## SiC3 (Imm2): finding the strain along [100] under uniaxial stress that gives a chosen band gap

At what strain along [100] under uniaxial stress does the band gap of SiC3 (Imm2) reach 1.51 eV, within 0.02 eV? Calculations with HSE06@PBE in GPAW answer this question. The crystal structures had been relaxed beforehand with a different method, PBEsol. The available runs are limited to 0, +1, +2 and +3 %.

Starting at 0 %, we obtain 1.34 eV. With the first run at the edge of the range and its value too low, one side of the range is closed. The next run is at +1 %. Its value is 1.51 eV. This value is close enough to the target of 1.51 eV. No further run is needed.